The aim of this search is the share of Se replaced by S that brings the lattice parameter c of GaAgHg2Se4 (I-42m) to 11.56 Å within 0.03 Å. All runs use r2SCAN in VASP. Runs are possible only at 0, 25, 50, 75 and 100 %, so the answer has to come from these settings.

I started at 100 %, which gives 11.14 Å. First run: extreme setting, value too low. Remaining settings lie on one side. Run at 75 % gives 11.28 Å. The linear estimate from the last two runs is about 25 %. At 25 %, the nearest setting I can use, the result is 11.57 Å. This meets the target within the tolerance, so I concluded the search after three runs.